To identify a crystal with a surface energy of 1.831 J/m² (tolerance 0.030 J/m²) among 13 films with (100) faces that contain palladium, candidates were calculated sequentially with EAM in LAMMPS.

Values of mean nearest-neighbour distance for each candidate, from earlier calculations, are listed below.

| candidate | crystal structure | film | mean nearest-neighbour distance (Å) |
|---|---|---|---|
| Ag3Pd(100) | I4/mmm | 10.3 Å | 2.7940 |
| FeNi2Pd2Pt(100) | C2 | 8.7 Å | 2.5490 |
| MgPd2Pt5(100) | I4/mmm | 5.8 Å | 2.6843 |
| Fe3Co2Pd(100) | Cmmm | 4.0 Å | 2.4499 |
| Ni5Pd(100) | C2/m | 12.4 Å | 2.5074 |
| FeNi2Pd(100) | I4/mmm | 5.4 Å | 2.5357 |
| Ni4Pd(100) | C2/m | 10.8 Å | 2.4734 |
| Ni3Pd2(100) | C2/m | 7.3 Å | 2.5254 |
| AuPd(100) | P4/nmm | 4.3 Å | 2.6388 |
| Ag2Pd(100) | C2/m | 4.2 Å | 2.7183 |
| NiPd(100) | C2/m | 8.7 Å | 2.5559 |
| AgAu3Pd2(100) | C2/m | 6.9 Å | 2.7594 |
| PdPt(100) | P4/nmm | 6.9 Å | 2.6633 |

Among films with (100) faces that contain palladium, a larger mean nearest-neighbour distance has mostly been found together with a lower surface energy in earlier results. This trend is used to select candidates. For Ag3Pd(100), the first candidate, the calculated surface energy is 1.101 J/m². Since the value is below the target, Ni3Pd2(100) is chosen next for its smaller mean nearest-neighbour distance of 2.5254 Å. It yields 1.836 J/m². This crystal is the one sought, and the search ends.